## Setting the volume per atom of AlGaIn2As4 (R3m) through the choice of strain along [0001] under uniaxial stress

At which strain along [0001] under uniaxial stress does the volume per atom of AlGaIn2As4 (R3m) come to 25.143 Å³, within 0.010 Å³? This is determined with PBEsol+D3 in SIESTA. Computations were restricted to -2.25, -1.5, -0.75 and 0 %.

The first run, at 0 %, gives 25.331 Å³.

The value so far is too high. Since stretching a crystal usually gives it more volume, the next setting is −1.5 %, which gives 25.140 Å³.

This meets the target within tolerance, which ends the search.